## Searching crystals of two elements for a given density

Which of these 17 crystals of two elements has a density of 3.506 g/cm³? We accept anything within 0.300 g/cm³ and check candidates one by one with PBE+D3(BJ) calculations in VASP.

The mean atomic mass is known for each crystal on the list:

```
candidate	mean atomic mass (u)
BePd (CsCl type)	57.72
PN (Pmmm)	22.49
MgB2 (P6/mmm)	15.31
SnSe (Cmcm)	98.84
AgI (P6_3mc)	117.39
ZrO2 (fluorite)	41.07
SnS (Pnma)	75.38
PbS (Cmcm)	119.63
GaAs (zinc blende)	72.32
CuI (P4/nmm)	95.22
BeF (R-3m)	14.01
SnSe (P-1)	98.84
TlCl (rock salt)	119.91
Al2Pt (antifluorite)	83.01
KS8 (Pmmm)	32.84
MgS (wurtzite)	28.18
AuW (zinc blende)	190.41
```

Earlier results for crystals of two elements show that those with a higher mean atomic mass mostly have a higher density, and we use this to guide the choice.

The first candidate is SnS, which gives 5.282 g/cm³. Too high. ZrO2, whose mean atomic mass is 41.07 u, is lower in mean atomic mass and gives 6.212 g/cm³. ZrO2 doesn't follow the rule of thumb, since its result lies further from the target. So there is more to it than the mean atomic mass. As the result exceeds the target, we turn to a crystal with a lower mean atomic mass, namely BeF (14.01 u), which yields 2.608 g/cm³. If we draw a straight line through the last two points, the target sits near a mean atomic mass of 20.75 u. The nearest remaining candidate is PN, at 22.49 u, which gives 3.337 g/cm³. That settles it: this is the crystal we were looking for, found after four runs.